The biaxial strain in the (11-20) plane at which ZnSnN2 (R3m) reaches the wanted volume per atom

Our aim was to tune the biaxial strain in the (11-20) plane until the volume per atom of ZnSnN2 (R3m) came within 0.03 Å³ of 14.31 Å³. All runs were done in VASP with PBE. Our choice was restricted to the settings we could actually run, which were 0, +0.75, +1.5 and +2.25 %.

At 0 %, the result is 14.08 Å³. So far the value is too low. We know that stretching a crystal usually gives it more volume, so the next step was +1.5 %, which gave 14.37 Å³.

Since the results at 0 % and +1.5 % are on either side of the target, the next run is at +0.75 %, in between. It gives 14.22 Å³. We could not find a setting that hits 14.31 Å³ within the tolerance. It sits between the results of the neighbouring settings +0.75 % and +1.5 %. Of these, +1.5 % comes closest with 14.37 Å³. Drawing a straight line between them suggests the target would be reached at about +1.20 %.

All of the runs described so far are summarised in the table below, in the order in which they were made.

```
strain (%),volume per atom (Å³)
0,14.08
1.5,14.37
0.75,14.22
```